### Pressure required for a target melting point in MgO (rock salt)

At which pressure does the melting point of MgO (rock salt) come to 3625.8 K, to within 100.0 K? Calculations with r2SCAN in VASP are used to find out. Melting was simulated with a machine-learned potential, and the result corrected to r2SCAN. Calculations are available only at the following settings: 0, 3, 6 and 9 GPa.

The first run, at 0 GPa, gives 3151.4 K.

The first run used a setting at one end of the range, and its result was too low. Only settings on one side of it remain, so 3 GPa is run next. It gives 3442.1 K.

The linear estimate is 4.9 GPa. The next run is therefore at 6 GPa, and it gives 3938.3 K.

No setting satisfies the tolerance. The neighbouring settings 3 GPa and 6 GPa bracket the target of 3625.8 K, and of these 3 GPa comes closest, with 3442.1 K. Interpolating linearly between them places 3625.8 K at about 4.1 GPa.

A complete list of the runs, in order of execution, follows.

\begin{tabular}{lr}
\hline
pressure (GPa) & melting point (K) \\
\hline
0 & 3151.4 \\
3 & 3442.1 \\
6 & 3938.3 \\
\hline
\end{tabular}